Using LDA in SIESTA 5.4.2, we searched for the shear strain between [001] and [110] at which the minimum direct gap of SrBrF (P4/nmm) equalled 5.136 eV within 0.005 eV. Runs could be carried out only at 0, +1.8, +3.6 and +5.4 %, so the search was restricted to these settings.

The first run, at 0 %, gave 5.236 eV. With the first run at the end of the available range and its result too high, every remaining candidate lay on one side. We took +1.8 % next and obtained 5.219 eV.

Since the last step had not gone far enough, we continued to +3.6 %, which gave 5.182 eV. From the last two runs, a linear estimate put the target at about +5.8 %. The nearest setting we could use was +5.4 %. It gave 5.135 eV. The value was within the tolerance of the target, which ended the search.

All runs from this exercise are collected in the following table in the order in which they were made.

```
strain (%)	minimum direct gap (eV)
0	5.236
1.8	5.219
3.6	5.182
5.4	5.135
```